Using r2SCAN in the unnamed code, candidates from 11 films that contain oxygen are calculated in turn to find an ionisation energy of 5.46 eV, within 0.10 eV.

The candidates, with band gap as known from earlier calculations:

```
candidate          crystal structure                     film  band gap (eV)
NbGaO4(010)                     Cmmm                    6.7 Å          3.381
YVO4(101)                     I4_1/a                   13.7 Å          3.338
Mg5Ni2O7(110)                      –  10 Å, Ni at the surface          0.662
MgSiO3(001)                     C2/m                   16.7 Å          3.481
TiWO5(100)                    Pmn2_1                    5.7 Å          1.983
CoAgO2(11-20)                   R-3m                    7.1 Å          0.284
ZrHfO4(001)                  P-42_1m                   19.3 Å          4.073
InCuO2(11-20)                   P3m1                    3.5 Å          1.041
Ba2YNbO6(110)                  Fm-3m                   11.9 Å          2.969
CdSn2O3(100)                    C2/m                    9.1 Å          1.744
Mg2Zn3CdO6(10-10)               P31m                    5.0 Å          2.281
```

The choice follows earlier results for films that contain oxygen: those with a larger band gap mostly have a higher ionisation energy as well.

1. First candidate: CdSn2O3(100), with an ionisation energy of 4.57 eV.
2. That is below the target, so the next candidate should have a larger band gap: Ba2YNbO6(110), whose band gap is 2.969 eV. It gives 5.41 eV.

This is the crystal sought, and the search ends.